Which of 14 crystals that contain sodium has a maximum zone-centre phonon frequency without LO shift of 808.5 cm⁻¹ within 30.0 cm⁻¹? The maximum zone-centre phonon frequency without LO shift is calculated with SevenNet-l3i5 in SevenNet, one candidate at a time.

Earlier calculations give the following values of bulk modulus for the candidates.

```
candidate      structure  bulk modulus (GPa)
NaAgO             P4/mmm                  53
Na2Ca6BiSbO12        R-3                  80
Na4CaCS            P-6m2                  33
Na2TaNbO6         P4/mmm                 187
Na3CaYSe4          P-43m                  32
KNa2Te3            P-62m                  20
Na8NbGaO8           C2/m                  41
NaTaP2              R-3m                  69
KNa2AsO4           I-42m                  40
NaMn2InSe4         I-42m                  37
NaLaTi2O6         P4/mmm                 175
NaLaSi2O6         P4/mmm                 172
NaYSi2O6          P4/mmm                 215
Na3Co3GeO8          P2/m                 110
```

Since earlier results for crystals that contain sodium show that a higher bulk modulus mostly goes with a higher maximum zone-centre phonon frequency without LO shift, the choice follows this trend.

The first candidate, NaMn2InSe4, gives 190.8 cm⁻¹. A higher bulk modulus should raise the result, so Na2TaNbO6 (187 GPa) is calculated next, giving 847.9 cm⁻¹. A straight line through the last two points gives a bulk modulus of about 178 GPa. We take NaLaTi2O6, whose bulk modulus of 175 GPa is nearest among those left, and obtain 752.5 cm⁻¹. The search stopped without a match. A bulk modulus between 175 GPa and 187 GPa would be expected from the results and the guiding rule, but no candidate left to try falls in that range. The value closest to it was 847.9 cm⁻¹, obtained for Na2TaNbO6.